We sought the strain along [010] under uniaxial stress at which the minimum direct gap of WMo2Se2S4 (Cm) reaches 1.515 eV, within 0.010 eV, using PBE+D3(BJ) calculations in VASP. Only the settings -1.5, -0.75, 0, +0.75 and +1.5 % are accessible in the present set of runs.

Starting from 0 %, we obtain 1.373 eV. Being too low, the result alone does not indicate the way to go, so we tried -0.75 % next and obtained 1.445 eV.

A straight line through the last two runs reaches the target at about -1.48 %. The nearest available setting, -1.5 %, gives 1.521 eV. This lies within the tolerance, and the search for 1.515 eV ended after three runs.

The runs described above are listed below in the order in which they were performed.

```
strain (%)  minimum direct gap (eV)
0                             1.373
-0.75                         1.445
-1.5                          1.521
```